The aim is to find the share of Sb replaced by Bi at which Ca4Sb2O (I4/mmm) attains a density of 3.8 g/cm³, to within 0.1 g/cm³. Calculations with PBE in VASP provide the answer. Only the settings 0, 25, 50, 75 and 100 % enter the calculations, so the answer must come from among them.

Starting at 50 %, we find 4.5 g/cm³. The first value is too high, but the way down is not yet clear. A run at 25 % gives 4.2 g/cm³. The direction is right, but the step falls short. At 0 %, further along, we obtain 3.8 g/cm³. This meets the target of 3.8 g/cm³ within the tolerance, so no further runs are needed.